# Finding the pressure at which AlCuAg2 (P4/mmm) reaches a target density

Calculations with PBEsol in VASP are used to find the pressure at which the density of AlCuAg2 (P4/mmm) equals 9.47 g/cm³ to within 0.04 g/cm³. Within this work, runs are possible at 0, 4, 8 and 16 GPa and at no other settings.

With 0 GPa as the first setting, the result is 8.57 g/cm³. It is known that pressure raises the density. With the present value too low, the next run therefore uses 4 GPa, which yields 8.82 g/cm³. Drawing a straight line through the last two results puts the target at about 14.4 GPa, so the next run is at 16 GPa, the nearest setting available. It gives 9.44 g/cm³. Here the tolerance is met, and the search stops after three runs in total.